We search 12 crystals of space group Pm-3m for a density of states near the Fermi level of 0.47 states/eV per atom within 0.02 states/eV per atom, running r2SCAN in the unnamed plane-wave code on one candidate after another. For each candidate, the volume per atom is known from earlier calculations and appears in the following table.

| candidate | volume per atom (Å³) |
|---|---|
| Hf3TaC4 | 12.076 |
| Ca3MgO | 24.394 |
| Se | 22.325 |
| Y3InO | 21.725 |
| Zr4C3N | 12.812 |
| Ti3InC | 15.153 |
| Zr3TaC4 | 12.486 |
| Ti3TaC4 | 10.400 |
| Y3MgO | 22.603 |
| Zn4TeSe3 | 20.041 |
| SbO | 16.578 |
| Y3CdN | 22.440 |

Earlier results for crystals of space group Pm-3m show that a larger volume per atom mostly goes with a higher density of states near the Fermi level. This guides the choice of the next candidate.

The first calculation, for Zr4C3N, returns a density of states near the Fermi level of 0.18 states/eV per atom. To raise the value, we pick a crystal with a larger volume per atom, Zn4TeSe3 at 20.041 Å³. It gives 0.33 states/eV per atom. That is too low, so the next candidate has a larger volume per atom: Ca3MgO, at 24.394 Å³. It gives 0.52 states/eV per atom. The linear estimate from the last two results points to a volume per atom near 23.248 Å³. We take Y3MgO (22.603 Å³), the nearest of those left, and get 0.45 states/eV per atom. This crystal fits the target of 0.47 states/eV per atom, and the search stops here.